The question is at which biaxial strain in the (010) plane the volume per atom of Mg3ZnS4 (C2/m) comes to 17.291 Å³ to within 0.060 Å³. It is answered by calculations with PBEsol in VASP 6.6.1. The available settings are limited to -2.4, -1.2, 0, +1.2 and +2.4 %, and each run uses one of these.

First setting: −1.2 %. Result: 16.707 Å³.

At this stage the result is too low, and stretching a crystal usually gives it more volume. Setting +1.2 % is therefore run next. It gives 17.273 Å³. The value is within the tolerance, which ends the search after two runs.